# Screening crystals that contain germanium for a target band gap

Out of 14 crystals that contain germanium, the goal is one with a band gap of 2.77 eV, within 0.10 eV. Candidates are calculated one after another with LDA in GPAW with local orbitals. The crystal structures were relaxed beforehand with PBEsol, not with the method used for these values. The table below gives the known mean atomic mass of each candidate.

```
candidate      structure  mean atomic mass (u)
GeO2                 R32                 34.88
ScAuGe      half-Heusler                104.85
TiGeO4              Cmmm                 30.75
MgGeSe3              R-3                 66.77
SiGeSn2O8           Cmm2                 38.84
ZnCdSiGeO6            R3                 37.45
SiGeO4              Cmmm                 27.45
Ge2SnTe2Se          P3m1                 99.69
Si5GeN8             R-3m                 23.22
FeGe2Te2Se          P3m1                 89.21
Si8Ge7C            F-43m                 46.57
MgGeO3               R-3                 28.99
Si2GeSnO8            P-1                 31.29
HfGeO4              Cmmm                 52.52
```

Among crystals that contain germanium, a higher mean atomic mass has mostly gone together with a smaller band gap in earlier results, and we can use that to pick candidates. The first candidate is Si8Ge7C, and its band gap comes out at 0.00 eV. The result is below the target, so I moved to a crystal with a lower mean atomic mass, namely SiGeO4 (27.45 u). That gives 2.79 eV. So this crystal is the one, found after two runs.